# Which thickness of a film with (10-10) faces brings the density of states near the Fermi level of Zr (hcp) to its target value

The question for this part of the work was at what thickness of a film with (10-10) faces the density of states near the Fermi level of Zr (hcp) comes to 1.678 states/eV per atom, within 0.020 states/eV per atom. We answered it with PBE calculations in CP2K 2026.2. Structural relaxation had already been carried out with PBEsol before these values were calculated. The calculations could only be carried out at 5.5, 8.3, 11 and 13.8 Å, so the answer has to be read from these settings.

Our starting point was 11 Å, where the calculation gave 1.356 states/eV per atom. Since the value was below the target and one run alone gave no indication of direction, we tried 8.3 Å next and obtained 1.679 states/eV per atom. The result matches the target of 1.678 states/eV per atom within the tolerance, and with two runs made the search was finished.